**Finding the pressure that gives Pt6Si2Ge (P31m) a chosen volume per atom**

At what pressure does the volume per atom of Pt6Si2Ge (P31m) reach 14.62 Å³, within 0.03 Å³? Calculations with PBEsol in VASP answer this. Only a limited set of settings is available. It consists of 0, 2, 4, 6 and 8 GPa.

The first run, at 0 GPa, gives 14.77 Å³. Our value is too high. Because pressure lowers the volume per atom, the search moves toward 4 GPa. That run gives 14.46 Å³. A straight line through the last two runs reaches the target near 1.9 GPa. The closest available setting is 2 GPa. It gives 14.61 Å³. That is close enough to 14.62 Å³. The search stops after three runs.